## Finding the pressure that gives MnNi2Ge (Heusler) the wanted lattice parameter a

We want to find the pressure at which MnNi2Ge (Heusler) has a lattice parameter a of 5.68 Å, give or take 0.01 Å. To find it, we run PBEsol in GPAW. The set of possible runs is limited to 0, 2.5, 5, 7.5 and 10 GPa.

So first we try 0 GPa. That gives 5.72 Å.

The value so far is too high. We know that pressure usually shortens the lattice parameters, so the next setting should lie on the side that corrects this. That points to 2.5 GPa, which gives 5.70 Å.

If we draw a straight line through the last two runs, it reaches the target at about 5.0 GPa. The nearest setting we can use is 5 GPa, and that gives 5.68 Å.

That meets the target of 5.68 Å within the tolerance. The search took three runs in total.